We wish to determine the strain along [001] under uniaxial stress that brings the mean nearest-neighbour distance of Ag3W4 (Fmm2) to 2.7449 Å, to within 0.0002 Å. The calculations are made in LAMMPS with EAM. Only the settings -4.5, -3, -1.5 and 0 % are available for the calculations.

We begin at 0 % and obtain 2.7458 Å. The current value is too high. From physics we expect the following: stretching a crystal usually moves its atoms apart. Following this, we continue with −3 % and obtain 2.7442 Å. A straight line through the last two results reaches the target at about −1.7 %. The nearest available setting is −1.5 %, which gives 2.7448 Å. Since this value is close enough to the target of 2.7449 Å, the search is complete. It took three runs.